For ScGaCu2O4 (P-3m1), the pressure is varied until the lattice parameter a comes within 0.0050 Å of 3.0519 Å, with each setting calculated in the unnamed code at the PBEsol level. Runs are possible at the following settings only: 0, 3, 6 and 12 GPa.

The initial setting is 3 GPa, for which the calculation gives 3.0611 Å.

So far the result is too high. It is known that pressure usually shortens the lattice parameters. The search is therefore moved to 6 GPa, and 3.0358 Å is obtained.

The target of 3.0519 Å is bracketed by the results for 3 GPa and 6 GPa, two adjacent settings, and no further setting can be tried. Since neither result is within the tolerance, the search is ended without a match. The closest result, 3.0611 Å, belongs to 3 GPa. Interpolating linearly gives about 4.1 GPa for the target.